## Search over biaxial strain in the (001) plane for a target in-plane stress of MgGeO3 (C2/m)

Task: find the biaxial strain in the (001) plane at which MgGeO3 (C2/m) has an in-plane stress of -5.6 GPa (tolerance 0.5 GPa). Calculations are run with rigid-ion Morse in LAMMPS. Runs are possible only at the following settings: -2, -1, +1 and +2 %.

The search begins at +1 %, which gives 2.5 GPa.

The value so far is too high. Since more stretching needs more tensile stress, the next setting was taken on the side this indicates: -1 %, which gave -2.7 GPa.

The linear estimate is about -2.1 %. Nearest setting: -2 %. Result: -5.4 GPa.

This is within the tolerance, and the search ends.

The runs are summarised in the following table, in order of execution.

| strain (%) | in-plane stress (GPa) |
|---|---|
| 1 | 2.5 |
| -1 | -2.7 |
| -2 | -5.4 |